### Identifying, among crystals of three elements, a crystal with a specified effective hole mass

Among 12 crystals of three elements, a crystal is sought with an effective hole mass of 1.72 mₑ, within a tolerance of 0.06 mₑ. The effective hole mass of each candidate is calculated in turn with LDA, using FLEUR. The structures used here are those obtained from a previous relaxation with PBEsol.

The minimum direct gap of each candidate is known from earlier calculations and is listed below.

| candidate | structure | minimum direct gap (eV) |
|---|---|---|
| Ga2CdS4 | spinel | 1.5 |
| AlBAs2 | P-4m2 | 0.6 |
| MgZnSe2 | P3m1 | 1.5 |
| NaPt2S3 | R-3m | 1.0 |
| LuScO3 | P2_1/m | 3.9 |
| GaInO3 | P6_3/mmc | 1.7 |
| MgZnO2 | P-4m2 | 1.9 |
| K2TeCl6 | Fm-3m | 2.6 |
| BaLiAs | P6_3/mmc | 0.8 |
| SrSb2O6 | P-31m | 3.2 |
| SnTeO4 | Cmmm | 1.8 |
| AlBP2 | P-4m2 | 0.6 |

In earlier results for crystals of three elements, the minimum direct gap and the effective hole mass mostly rise together, those with a larger minimum direct gap having a larger effective hole mass. This serves as a guide to the choice.

For Ga2CdS4, the first candidate, the calculation yields 0.67 mₑ.

Being too low, this value points to a crystal with a larger minimum direct gap. K2TeCl6, with 2.6 eV, is calculated next and gives 1.70 mₑ.

Accordingly, this is the crystal that was looked for, and no further candidates need be examined.